For WMoS4 (Pmma) we search for the pressure that gives a minimum direct gap of 1.90 eV within 0.01 eV. Each run is an HSE06 calculation in VASP 6.6.1. The atomic positions and cell shapes used here were obtained earlier with PBE+D3(BJ). The setup allows runs at 0, 1, 2, 3 and 4 GPa and at nothing in between.

We start at 2 GPa and get 1.96 eV. Above target. To learn which way the value moves, we run at 4 GPa as well and obtain 1.90 eV. The result lies within the tolerance, and we stop the search at this point.